Looking through crystals of four elements for a given volume per atom

This entry searches 12 crystals of four elements for one with a volume per atom of 16.09 Å³, allowing 0.30 Å³. I calculate candidates in turn with PBE+U, using VASP.

The following table gives the known mean atomic mass for every candidate.

```
candidate	structure	mean atomic mass (u)
Sr2CrBiO5	Ima2	57.4
Mn2Ag2Ge2O7	Ama2	44.8
FeCo2MoO6	R3	36.6
Fe2Co3AgO8	R3m	37.5
LiMn6Ag2F18	P321	33.1
EuRe2SiB	Cmcm	112.7
Na2MgCoF7	Imma	23.8
EuTl3Sb2As	P6_3/mmc	154.8
TlNiPO4	C2/c	51.1
Ba2CoSeO6	I4/mmm	50.9
BaSr2CrO5	I4/mcm	49.4
Ba3Mn3Fe2O12	P-62m	44.0
```

Earlier results for crystals of four elements show that those with a higher mean atomic mass mostly have a larger volume per atom. This guides the choice of the next candidate. Na2MgCoF7 is calculated first and gives 12.72 Å³. Since the value is too low, a higher mean atomic mass is needed. Ba3Mn3Fe2O12 has 44.0 u and gives 15.33 Å³. A linear estimate from the last two results gives a mean atomic mass of about 49.9 u. The closest remaining candidate is BaSr2CrO5 (49.4 u). Its result is 16.02 Å³. This is the crystal that was looked for, so the search ends here.